**Effective hole mass across crystals that contain aluminium: locating a target value**

The search covers 16 crystals that contain aluminium, looking for an effective hole mass of 0.79 mₑ with a tolerance of 0.03 mₑ. Each candidate is calculated separately with PBEsol+D3(BJ) in GPAW. All structures were first relaxed with PBEsol and then used for these calculations. For each candidate, the minimum direct gap is known from earlier calculations and appears in the following table.

<table>
<tr><th>candidate</th><th>structure</th><th>minimum direct gap (eV)</th></tr>
<tr><td>AlGaInN3</td><td>Imm2</td><td>1.2</td></tr>
<tr><td>AlGaIn2O6</td><td>P-6m2</td><td>2.1</td></tr>
<tr><td>Al2GaSb2As</td><td>Imm2</td><td>0.5</td></tr>
<tr><td>AlGaIn2S6</td><td>R3</td><td>1.1</td></tr>
<tr><td>Al2GaN3</td><td>Immm</td><td>2.8</td></tr>
<tr><td>AlP</td><td>zinc blende</td><td>3.2</td></tr>
<tr><td>AlGaIn2S6</td><td>P-6m2</td><td>0.4</td></tr>
<tr><td>AlGa2As3</td><td>P3m1</td><td>0.7</td></tr>
<tr><td>GaAlN2</td><td>Cm</td><td>3.0</td></tr>
<tr><td>AlBN2</td><td>P3m1</td><td>5.0</td></tr>
<tr><td>AlGa2SbAs2</td><td>Imm2</td><td>0.4</td></tr>
<tr><td>Al3SbAs2</td><td>P3m1</td><td>0.7</td></tr>
<tr><td>Al2InP3</td><td>P3m1</td><td>1.8</td></tr>
<tr><td>Al2InSb3</td><td>P3m1</td><td>0.7</td></tr>
<tr><td>Al2BAs2P</td><td>P3m1</td><td>0.6</td></tr>
<tr><td>Al3AsP2</td><td>P3m1</td><td>2.4</td></tr>
</table>

Earlier results for crystals that contain aluminium show that those with a larger minimum direct gap mostly have a larger effective hole mass, and this guides the choice of candidates. The first candidate is AlP, with an effective hole mass of 0.34 mₑ. This is too low, so a crystal with a larger minimum direct gap is next: AlBN2, with 5.0 eV. It gives 0.81 mₑ. This crystal meets the target of 0.79 mₑ, so the search ends after two runs.